## Target volume per atom in crystals of two elements

Among 10 crystals of two elements, the target is a volume per atom of 33.41 Å³ to within 0.90 Å³. Calculations use revPBE+D4 in the unnamed code and treat one candidate at a time.

The following table gives the known mean atomic mass of every candidate.

```
candidate          mean atomic mass (u)
CdTe (rock salt)                 120.00
SnS (zinc blende)                 75.38
LiO (CsCl type)                   11.47
ZnS (zinc blende)                 48.72
BiTe (rock salt)                 168.29
SnSe2 (CdI2 type)                 92.22
CdS (zinc blende)                 72.23
TiC (WC type)                     29.94
CdF2 (fluorite)                   50.14
HgS (zinc blende)                116.33
```

Among crystals of two elements, a higher mean atomic mass has mostly gone with a larger volume per atom in earlier results, and the search uses this as a guide.

1. The first candidate is SnSe2, with a volume per atom of 24.94 Å³.
2. The result falls short of the target. Moving to a higher mean atomic mass, we take HgS (116.33 u), which gives 25.79 Å³.
3. Below target, so the search moves to BiTe, with a higher mean atomic mass (168.29 u), and obtains 32.72 Å³.

The search therefore ends: this is the crystal sought.